Our goal is a density of 3.83 g/cm³ for Si3GeC2 (Cm), within 0.01 g/cm³, and the setting we can change is the biaxial strain in the (001) plane. We find it by running PBEsol calculations in VASP 6.6.1. It helps to know from the start that runs are possible only at -1.5, -0.75, 0, +0.75 and +1.5 % and at no setting in between.

The first run, at 0 %, gives 3.80 g/cm³. The value so far is too low. We know that stretching a crystal usually lowers its density, so the next setting should lie on the side this points to. We try -1.5 %, which gives 3.87 g/cm³. A straight line through the last two runs reaches the target at about -0.64 %. The nearest setting available is -0.75 %, and it gives 3.84 g/cm³. This is within the tolerance, so we stop. In total the search needed three runs.